**Selection by Fermi velocity among crystals that contain iridium**

The aim is to find which of 12 crystals that contain iridium has a Fermi velocity of 3.58 ×10⁵ m/s, within 0.20 ×10⁵ m/s. The Fermi velocity is calculated for one candidate at a time with PW91 in FLEUR MaX-R8.1. The crystal structures were relaxed beforehand with PBEsol, a different method from the one used for these values.

The table below lists each candidate together with its mean atomic mass, which is already known.

```
candidate,structure,mean atomic mass (u)
AlCo2Ir,Immm,84.3
AlCo2Ir,P4/mmm,84.3
AlIrMo2,P4/mmm,102.8
AlIr,CsCl type,109.6
PtIr3,Imm2,192.9
IrRu,P4/mmm,146.6
AlCuIr2,P3m1,118.7
Co3Ir,Cu3Au type,92.3
AlRh2Ir,P4/mmm,106.3
PdIr,R-3m,149.3
IrRu3,Cu3Au type,123.9
Ir2P,antifluorite,138.5
```

Earlier results for crystals that contain iridium show that a higher mean atomic mass mostly goes with a higher Fermi velocity. This tendency guided the choice of candidates.

The first candidate is AlIrMo2, with a calculated Fermi velocity of 2.78 ×10⁵ m/s.

The value falls short of the target. The next candidate therefore has a higher mean atomic mass: AlIr, at 109.6 u, which gives 4.57 ×10⁵ m/s.

From the last two results, a linear estimate gives a mean atomic mass of roughly 105.8 u. The nearest remaining candidate, AlRh2Ir, has 106.3 u and gives 3.72 ×10⁵ m/s.

As the result lies within the tolerance, the search ended with this crystal.